# Finding a crystal with a given Debye temperature among crystals of two elements

For 12 crystals of two elements, the aim was to find one with a Debye temperature of 598.7 K, within 20.0 K. The Debye temperature was obtained one candidate at a time, with PET-OMAD-S in UPET.

From earlier calculations, the following values of volume per atom are available for the candidates:

```
candidate    structure  volume per atom (Å³)
WMo             P4/mmm                 15.52
CdP4            P2_1/c                 20.10
Ba3Sr            Fm-3m                 56.23
TaNb            P4/mmm                 17.60
SiGe             P-3m1                 21.25
NiRh3            P-6m2                 12.81
SiGe7             P3m1                 22.36
TiN        zinc blende                 11.77
SiC        zinc blende                 10.34
Ti4W5            P-3m1                 15.60
Mg3Sn       Cu3Au type                 21.77
YRh2       cubic Laves                 17.15
```

Among crystals of two elements, earlier results indicate that the Debye temperature is mostly lower where the volume per atom is larger. This served as a guide in the search.

The first candidate taken was Ti4W5, and its Debye temperature came out as 219.5 K. Too low, so the search moved to a smaller volume per atom, choosing SiC at 10.34 Å³. It gave 1101.3 K. A linear estimate from the last two results places the target at a volume per atom of about 13.34 Å³. The nearest remaining candidate is NiRh3, at 12.81 Å³, which gave 441.2 K. To bring the result up, TiN was taken next, as its volume per atom of 11.77 Å³ is smaller. It gave 595.2 K. The tolerance is met, so this is the crystal that was being looked for.